# Finding the biaxial strain in the (001) plane that gives Cu2ZnSnSe4 (I-42m) a target minimum direct gap

At which biaxial strain in the (001) plane does the minimum direct gap of Cu2ZnSnSe4 (I-42m) reach 0.556 eV, within 0.007 eV? Calculations with HSE06 in VASP answer this. The structures used here had first been relaxed with PBEsol. Calculations are available only at the following settings: -1.6, -0.8, 0, +0.8 and +1.6 %.

The search begins at 0 %, with a result of 0.605 eV. Since the result is too high and one run cannot tell the direction, a second run follows at -1.6 %. It gives 0.623 eV. Reversing direction, the run at +0.8 % gives 0.560 eV. With this value inside the tolerance, no further runs are needed.